### On the biaxial strain in the (111) plane required for a given density of GaAs (zinc blende)

For GaAs (zinc blende), the biaxial strain in the (111) plane is sought at which the density equals 5.09 g/cm³ within a tolerance of 0.02 g/cm³. The calculations are done with GFN1-xTB in tblite. Calculations can be carried out only at the following settings: -3, -1.5, 0, +1.5 and +3 %.

The search begins at 0 %, where the result is 4.98 g/cm³. With the value too low, the choice of the next setting follows from physics: stretching a crystal usually lowers its density. The run at -1.5 % gives 5.09 g/cm³. The target is thus met within the tolerance, and the search concludes after two runs.